The question is at which strain along [0001] under uniaxial stress the volume per atom of MgO (wurtzite) comes to 11.991 Å³, within 0.005 Å³. It was answered by calculations with PBEsol using GPAW. Results can be obtained at 0, +0.8, +1.6 and +2.4 %, and at no other settings.

The first run, at 0 %, gave 11.893 Å³. The result up to this point was too low. This, together with the fact that stretching a crystal usually gives it more volume, led to +0.8 % being calculated next, and 11.925 Å³ was obtained. By a linear estimate, the target is reached at about +2.45 %. The run at the nearest setting, +2.4 %, yielded 11.994 Å³. This result is within the tolerance, so the search was concluded.